**Which biaxial strain in the (110) plane gives LaCuSeO (P4/nmm) the right in-plane stress**

So, for LaCuSeO (P4/nmm): which biaxial strain in the (110) plane brings its in-plane stress to -1.4 GPa, to within 0.2 GPa? We'll work it out with PBE, using CP2K. We can only run it at -2, -1, +1 and +2 %, so those are the settings to pick from.

Starting at +1 %, we get 1.2 GPa. So far the result is too high. The physics helps here: more stretching needs more tensile stress. Following that, we pick -2 %, which comes out at -2.6 GPa. A linear estimate based on the last two runs says about -1.1 %. The nearest setting we have is -1 %, giving -1.3 GPa. That's within the tolerance of the target, so we can stop here.